Setting the volume per atom of ZnS (wurtzite) through the biaxial strain in the (11-20) plane

For ZnS (wurtzite), we look for the biaxial strain in the (11-20) plane giving a volume per atom of 19.169 Å³, accepting results within 0.030 Å³. The calculations use Stillinger-Weber in LAMMPS 22 Jul 2025. Only the settings -3.6, -2.4, -1.2 and 0 % are available for runs in this workflow.

At 0 %, the initial run yields 19.749 Å³. Because stretching a crystal usually gives it more volume and the current value is too high, the workflow selects -1.2 % as the next setting. It returns 19.564 Å³. Drawing a straight line through the two most recent points suggests about -3.8 %. The closest setting that can be used is -3.6 %, yielding 19.176 Å³. This meets the target of 19.169 Å³ within the tolerance, which concludes the search.